**Protocol: the share of Sb replaced by Bi needed for a target maximum zone-centre vibration frequency of InSb (zinc blende)**

The question is at which share of Sb replaced by Bi the maximum zone-centre vibration frequency of InSb (zinc blende) reaches 149.8 cm⁻¹, within 2.0 cm⁻¹. I answer it with LDA calculations in CP2K 2026.2. The set of settings I can compute is fixed to 0, 25, 50, 75 and 100 %, and no other setting can be checked.

Run 1 is at 0 %. It gives 180.7 cm⁻¹.

I began at the extreme setting of the range. That result was above the target, which leaves only the settings on one side. With 25 % I get 176.8 cm⁻¹.

The last step went the right way, but not far enough. I go on to 75 % and obtain 166.5 cm⁻¹.

The direction was right, but the step too short. At 100 %, further on, the result is 149.9 cm⁻¹.

This is within the tolerance, so I stop here.